### Finding a crystal with the wanted density among crystals of two elements

Among 15 crystals of two elements, we want one whose density comes to 15.16 g/cm³, within 0.50 g/cm³. Calculations run one candidate at a time with LDA in SIESTA. For every candidate, the mean atomic mass is known in advance. Here they are:

| candidate | structure | mean atomic mass (u) |
|---|---|---|
| RhSi | P2_13 | 65.50 |
| NiSi | P2_13 | 43.39 |
| Mg2C | antifluorite | 20.21 |
| NiCu3 | Cu3Au type | 62.33 |
| AgI | wurtzite | 117.39 |
| NbC | WC type | 52.46 |
| AuPd | P-3m1 | 151.69 |
| TaFe | CsCl type | 118.40 |
| NiSb | NiAs type | 90.23 |
| Si7Sn | R3m | 39.41 |
| NaIn | Fd-3m | 68.91 |
| SiGe9 | Imm2 | 68.18 |
| Mg3Sb | Cu3Au type | 48.67 |
| TlP | CsCl type | 117.68 |
| AgW | Cmmm | 145.86 |

Past results for crystals of two elements point the way: a higher mean atomic mass has mostly come with a higher density, and the choice follows from that. The first candidate is TaFe, and its density comes out as 14.61 g/cm³. Below the target. AgW has a higher mean atomic mass, 145.86 u, and gives 15.35 g/cm³. That fits the target of 15.16 g/cm³, so this crystal is the answer.